# Searching crystals that contain zinc for a target basal-plane lattice thermal conductivity at 300 K

This search goes through 11 crystals that contain zinc until one reaches a basal-plane lattice thermal conductivity at 300 K of 4 W/(m K) within 1 W/(m K). Calculations use PBEsol in VASP 6.6.1, one candidate at a time.

Earlier calculations give the following values of Debye temperature for the candidates.

| candidate | elastic Debye temperature (K) |
|---|---|
| K4ZnP2 (R-3m) | 217.12 |
| MgZnCdS3 (P3m1) | 281.95 |
| ZnCd2S3 (P3m1) | 248.17 |
| ZnGa2S4 (I-4) | 339.26 |
| ZnGeAs2 (I-42d) | 321.17 |
| MgZnO2 (R3m) | 465.48 |
| MgZnSe2 (P6_3mc) | 250.30 |
| SrZn2P2 (P-3m1) | 375.58 |
| Zn2SeS (P-4m2) | 309.09 |
| ZnHgS2 (P-4m2) | 230.60 |
| MgZnTe2 (P3m1) | 194.17 |

Previous results for crystals that contain zinc show Debye temperature and basal-plane lattice thermal conductivity at 300 K rising together in most cases, with a higher Debye temperature usually paired with a higher basal-plane lattice thermal conductivity at 300 K. This guides the selection. The first candidate is MgZnSe2, with a basal-plane lattice thermal conductivity at 300 K of 11 W/(m K). Since the value is too high, we choose K4ZnP2, whose Debye temperature is lower at 217.12 K. The result is 1 W/(m K). A straight line through the two latest results suggests a Debye temperature of about 227.07 K. The next run is for ZnHgS2, at 230.60 K, and gives 4 W/(m K). This crystal meets the target of 4 W/(m K) within tolerance, so the search stops.